We sought the strain along [0001] under uniaxial stress at which the band gap of MgSiO3 (R3c) reaches 4.75 eV, within 0.03 eV. The band gap was calculated with PBEsol in CP2K. Only -3, -1.5, 0, +1.5 and +3 % are available as settings for the runs.

Starting at -3 %, we obtain 5.35 eV. The first run, at one end of the range of settings, gave a value above the target. All remaining settings lay on one side of it. We therefore ran -1.5 % next, which gave 5.25 eV.

We went further in the same direction, to 0 %. This gives 5.11 eV. From a straight line through the last two results, the target lies at about +3.9 %. At +3 %, the closest setting, the value is 4.74 eV. This meets the target within the tolerance. The search required four runs.